**Setting the shortest interatomic distance of Rh (fcc) by shear strain ε_xy**

Task: find the shear strain ε_xy at which the shortest interatomic distance of Rh (fcc) reaches 2.680 Å, within 0.003 Å. Calculations use r2SCAN in the unnamed plane-wave code. Runs are possible at 0, +0.29, +0.57, +0.86, +1.14, +1.43, +1.71 and +2 % only.

First run, at 0 %: 2.688 Å. The first run used a setting at the end of the range. Its result was too high. Only settings on one side remain. The next run uses +0.86 %. It gives 2.665 Å. A straight line through the last two runs reaches the target at about +0.30 %. The nearest available setting is +0.29 %. It gives 2.680 Å. The target was 2.680 Å. This result is within the tolerance, so the search stops.